Calculations with PBEsol in VASP serve to determine the biaxial strain in the (001) plane at which RuSi (CsCl type) reaches a volume per atom of 12.000 Å³, within 0.040 Å³. The accessible settings are limited to -2, -1, 0, +1 and +2 %, and no intermediate values can be run.

At +2 %, the first run gives 12.698 Å³. It is known that stretching a crystal usually gives it more volume. With the current value too high, the search moves to +1 %, and the run returns 12.509 Å³. Using a straight line through the last two runs, the estimate is about -1.7 %. The nearest setting, -2 %, yields 11.987 Å³. This meets the target of 12.000 Å³ within the tolerance, and no further runs are needed after three runs.